**Finding the strain along a shortest lattice vector under uniaxial stress at which SnO (single layer) reaches the wanted band gap**

The question was what strain along a shortest lattice vector under uniaxial stress brings the band gap of SnO (single layer) to 3.024 eV, give or take 0.006 eV. I searched for the answer with PBE in FLEUR. Any run I do has to be at one of 0, +1.2, +2.4 and +4.8 %, as no other settings are possible.

My first run, at +2.4 %, gave 2.998 eV. The value was below the target. Since a single run doesn't show the direction, I made a second one at +4.8 %, which gave 2.929 eV. The last two runs, joined by a straight line, point to about +1.5 %. I went with +1.2 %, the closest I could do, which gave 3.026 eV. That falls within the tolerance, so I did not need further runs. It took three runs in all.